### A crystal with a chosen longitudinal speed of sound from among crystals of space group Amm2

Which of 9 crystals of space group Amm2 has a longitudinal speed of sound of 6.9 km/s, within 0.1 km/s? We calculate the longitudinal speed of sound one candidate at a time with PBEsol in the unnamed plane-wave code. For each candidate, the mean nearest-neighbour distance is already known from earlier calculations:

| candidate | mean nearest-neighbour distance (Å) |
|---|---|
| Ta2VCN2 | 2.00 |
| Ag5S4NCl2 | 2.21 |
| Ti3Ta3Si4 | 2.49 |
| GaIn3As4 | 2.55 |
| GaIn3BiAs3 | 2.63 |
| Ti2Pd3MoGe3 | 2.53 |
| VW2CN2 | 2.13 |
| Cu2AgSn | 2.68 |
| AlInB2P4 | 2.13 |

We are guided by a trend from earlier results for crystals of space group Amm2: a larger mean nearest-neighbour distance mostly comes with a lower longitudinal speed of sound.

1. The first candidate is Ti3Ta3Si4, with a longitudinal speed of sound of 6.3 km/s.
2. The value is too low, and Ag5S4NCl2, having a smaller mean nearest-neighbour distance of 2.21 Å, is therefore examined. It gives 3.9 km/s.
3. The result for Ag5S4NCl2 moved away from the target, against the rule of thumb, so the mean nearest-neighbour distance is not all that counts. We continue the search. Since the value falls short, we try Ta2VCN2, whose mean nearest-neighbour distance is smaller at 2.00 Å. It gives 6.9 km/s.

This crystal is the one we were looking for, and the search ends here after three runs.